It is to be determined at which biaxial strain in the (001) plane a volume per atom of 24.410 Å³ ± 0.020 Å³ is obtained for PtSn4 (Ccce). r2SCAN calculations are run in VASP for this. Runs may be carried out at 0, +0.5, +1 and +1.5 %, and at no other settings.

A starting run at 0 % yields 23.949 Å³. It is known that stretching a crystal usually gives it more volume. With the current value too low, the search was therefore moved to +1 %, which gave 24.244 Å³. A straight line through the last two runs reaches the target at about +1.56 %. The nearest available setting, +1.5 %, gives 24.397 Å³. With this, the target of 24.410 Å³ is met within the tolerance, and the search is ended.